Question: which of 11 crystals that contain silicon has a Young's modulus of 258.0 GPa, within 9.0 GPa? The Young's modulus is calculated with SevenNet-0 in SevenNet, one candidate at a time. From earlier calculations, the candidates have the following values of volume per atom.

```
candidate	structure	volume per atom (Å³)
Zr3Co3SiGe2	P-6	15.432
CoNiIrSi6	P3m1	13.958
Si5Sn2C	P-42m	20.068
ZnCo2Si	P4/mmm	11.365
NiRu3Si4	Pm	13.433
ZrVIrSi2	I-4m2	15.536
CoPd3Si8	Pm-3m	15.550
SiGeSn2O8	P2	10.405
SiGe4SnN8	R3m	10.509
ZrTiSi2	Pmc2_1	16.479
Ni2RuSi6	P-3m1	13.954
```

For crystals that contain silicon, earlier results indicate that the Young's modulus is mostly lower where the volume per atom is larger. The search uses this to decide which candidate to try.

Run 1 is Ni2RuSi6. Its Young's modulus comes out as 35.8 GPa.

Too low. Next is a crystal with a smaller volume per atom, SiGeSn2O8 at 10.405 Å³. Result: 252.2 GPa.

This crystal meets the target. Done.